We seek the strain along [100] under uniaxial stress at which SiGe2SnO8 (Cmmm) has a band gap of 1.77 eV. A deviation of 0.01 eV is accepted. The band gap is calculated with LDA, using GPAW. The structures used here come from an earlier relaxation with PBEsol. Calculations are available only at the following settings: -1.5, -1, -0.5 and 0 %.

We begin at -0.5 %. The result is 1.74 eV. The value is too low, but one run gives no direction. A further run at -1.5 % is needed. It yields 1.81 eV. A linear estimate from the last two results points to about -0.93 %. We take the closest setting, -1 %, and obtain 1.78 eV. The result is close enough to 1.77 eV. The search is complete after three runs.

The table below lists all runs described above, in the order in which they were made.

| strain (%) | band gap (eV) |
|---|---|
| -0.5 | 1.74 |
| -1.5 | 1.81 |
| -1 | 1.78 |